The search covers 13 crystals that contain copper. The goal is a Young's modulus of 154 GPa, within 5 GPa. Each candidate is calculated in turn with PET-OMAD-S in UPET 0.3.1.

The volume per atom of each candidate is known from earlier calculations. The table lists it.

| candidate | volume per atom (Å³) |
|---|---|
| Mg3Cu3Bi4 (P-43m) | 26.25 |
| Cu3Rh (Cu3Au type) | 11.95 |
| InCu3 (Cu3Au type) | 13.64 |
| TiCu (CsCl type) | 13.99 |
| Al4CuIr (I422) | 15.00 |
| CuAuSn (I4/mmm) | 17.68 |
| SrCuAgGe2 (I-4m2) | 19.48 |
| KCuTe (P6_3/mmc) | 28.03 |
| In7CuAu4 (P-43m) | 22.32 |
| Cu8SbAs3 (Amm2) | 14.26 |
| LiGa2CuTe4 (I-4) | 27.88 |
| NiCu3 (Cu3Au type) | 11.02 |
| Cu2HgGeTeSeS2 (Cm) | 22.23 |

For crystals that contain copper, earlier results link volume per atom and Young's modulus. A larger volume per atom usually comes with a lower Young's modulus. The next candidate is chosen on this basis. The search starts with TiCu, whose Young's modulus is 57 GPa. Since this falls short of the target, the search moves to a smaller volume per atom. NiCu3 has 11.02 Å³ and gives 155 GPa. Its value meets the target of 154 GPa. This is the crystal that was looked for.